## Search over isotropic strain for a target volume per atom in Ni (fcc)

At which isotropic strain does the volume per atom of Ni (fcc) come to 9.42 Å³, within 0.01 Å³? Calculations with PBE in the unnamed code are used to answer this. The available settings were limited to -5.54, -4.87, -4.79, 0, +1.14 and +3.67 %.

The first run, at +1.14 %, gives 11.29 Å³.
It is known that a stretched lattice has more volume per atom. With the current value too high, this points to −4.79 %, and the result there is 9.42 Å³.
That result lies close enough to 9.42 Å³, so no further run is needed.